With PBE+D3(BJ) in GPAW 26.7.0, 11 point defects in crystals that contain gallium are calculated one at a time until a change in volume per atom within 0.100 % of −2.094 % is found.

The distance to the site's neighbours of each candidate is known from earlier calculations and is listed below.

```
candidate     crystal structure                                            defect  mean distance to neighbours (Å)
Ga3InTe4                   P3m1    25% Cl, +2% biaxial strain in the (0001) plane                             2.56
AlGaSeS                    P3m1                        Zn-doped, cell of 32 atoms                             2.37
Ga6In2Te3Se5               P3m1                                          5.56% Sn                             2.82
Ga8Se5S3                     Cm                        Cl-doped, cell of 32 atoms                             2.60
GaTlTeSe                  P-6m2                        Ge-doped, cell of 32 atoms                             2.66
GaSBr                      Pmmn                        Se-doped, cell of 24 atoms                             2.50
Ga2TeS                    P-6m2  25% Zn, +1.5% biaxial strain in the (0001) plane                             2.54
Ga3Te2Se                   C2/m                        Cd-doped, cell of 36 atoms                             2.71
Ga3InTe2S2                 P3m1                        As-doped, cell of 32 atoms                             2.45
Ga3InSe3S                  P3m1                        Zn-doped, cell of 32 atoms                             2.48
Ga8Se7S                    P3m1                                          14.3% As                             2.44
```

For point defects in crystals that contain gallium, previous results show that the change in volume per atom is mostly larger where the distance to the site's neighbours is larger. The next candidate is chosen with this in mind. Zn-doped Ga3InSe3S is calculated first, giving a change in volume per atom of −1.395 %. Too high. Moving to a smaller distance to the site's neighbours, the search takes As-doped Ga3InTe2S2, whose distance to the site's neighbours is 2.45 Å, and obtains −2.149 %. The crystal sought has thus been found, and the search is complete.